Among 15 crystals of space group P3m1, we are looking for one whose maximum zone-centre phonon frequency without LO shift is 259 cm⁻¹, to within 20 cm⁻¹. Each candidate is calculated in turn with PET-MAD-S 1.6 in UPET. For each candidate, the bulk modulus is already known from earlier calculations. The values are collected in the following table.

| candidate | bulk modulus (GPa) |
|---|---|
| ZrTa5CN5 | 258 |
| Ta3WC2 | 266 |
| Ge11Sn | 57 |
| V2WCN2 | 303 |
| Cd4HgTe5 | 38 |
| GaAuTeSe | 50 |
| ZrWC | 211 |
| Cd4Hg2Te3Se3 | 42 |
| Mg4TeS3 | 51 |
| Ge5SnTeSe5 | 30 |
| Mg4TeSeS2 | 48 |
| Ti2VCN2 | 260 |
| AlCu2Ag | 120 |
| Ge5PbC6 | 163 |
| Na2InBr2Cl | 22 |

Earlier results for crystals of space group P3m1 show that those with a higher bulk modulus mostly have a higher maximum zone-centre phonon frequency without LO shift as well. We use this to guide the choice among the candidates. We begin with Cd4HgTe5, which gives 159 cm⁻¹. That is too low, so next we take a crystal with a higher bulk modulus: Ge11Sn, whose bulk modulus is 57 GPa. It gives 284 cm⁻¹. From a straight line through the previous two results, the target should sit at a bulk modulus near 53 GPa. The best match left is Mg4TeS3, whose bulk modulus is 51 GPa, and it gives 390 cm⁻¹. Mg4TeS3 did not behave as the rule of thumb suggested: its result moved away from the target. So the bulk modulus is not the whole story, and we keep searching. We are too high, which points to a crystal with a lower bulk modulus. With 42 GPa, Cd4Hg2Te3Se3 fits, and it gives 186 cm⁻¹. The value lies below the target, so we turn to GaAuTeSe, whose bulk modulus of 50 GPa is higher. It comes out at 259 cm⁻¹. This crystal matches the target of 259 cm⁻¹, so the search ends after five runs.